We next determine the pressure that gives Cu3Ag3Sn2 (P4mm) a lattice parameter a of 3.25 Å, within 0.01 Å, through a series of PBE calculations in the unnamed code. Runs are available at 0, 2.5, 5 and 10 GPa and at no other settings.

The first run, at 0 GPa, gives 3.34 Å. The value so far is too high. Since pressure usually shortens the lattice parameters, the next run moved to 5 GPa, which gave 3.29 Å.

A straight line through the last two runs reaches the target at about 9.0 GPa. The nearest available setting is 10 GPa, which gives 3.25 Å. That result lies within the tolerance, and no further runs were needed. The search took three runs in total.